For Ga2AsP (I-42d), we look for the thickness of a film with (110) faces at which the minimum direct gap comes to 1.52 eV, allowing a deviation of 0.01 eV. Each run uses r2SCAN in the unnamed code. These values were computed on structures relaxed beforehand with PBEsol. Calculations are available only at the following settings: 5.9, 9.8, 13.7 and 17.7 Å.

The first run, at 9.8 Å, gives 1.47 eV. This is too low. With one point we cannot tell which way to go, so a second run is made at 17.7 Å. It gives 1.55 eV.

The results at 9.8 Å and 17.7 Å bracket the target. At 13.7 Å, in between, we obtain 1.52 eV. We have reached the target of 1.52 eV within the tolerance, so we stop.

Gathered in one place, the runs of this exercise are listed below in the sequence in which they were made.

| thickness (Å) | minimum direct gap (eV) |
|---|---|
| 9.8 | 1.47 |
| 17.7 | 1.55 |
| 13.7 | 1.52 |